The question is which biaxial strain in the (0001) plane gives Nb2Mo2Se3S5 (P3m1) a density of 5.277 g/cm³, with a tolerance of 0.010 g/cm³. r2SCAN+D3(BJ) calculations in VASP settle it. Only the settings 0, +0.8, +1.6 and +2.4 % are available for calculation, and no values in between can be run.

First, 0 %: the run gives 5.484 g/cm³. It is known that stretching a crystal usually lowers its density. Because the current value is too high, the next run used +0.8 % and obtained 5.410 g/cm³. A straight line through the last two runs reaches the target at about +2.24 %. The nearest available setting, +2.4 %, gives 5.271 g/cm³. Since the result is within the tolerance, the search ends.

All runs are collected in the following table in the order they were carried out.

```
strain (%),density (g/cm³)
0,5.484
0.8,5.410
2.4,5.271
```